Problem: determine the share of Zr replaced by Al that gives ZrB2 (P6/mmm) a lattice parameter a of 3.10 Å ± 0.01 Å. Method: r2SCAN, as run in VASP. The admissible settings are 0, 33.3, 66.7 and 100 %, and no values between them are computed.

Starting at 0 %, the calculation gives 3.17 Å. An extreme setting was used first, and the value it produced is above the target. Because no setting lies further out, the search proceeds inward to 33.3 %, which gives 3.10 Å. The result lies within the tolerance of the target value, and the search stops after two runs.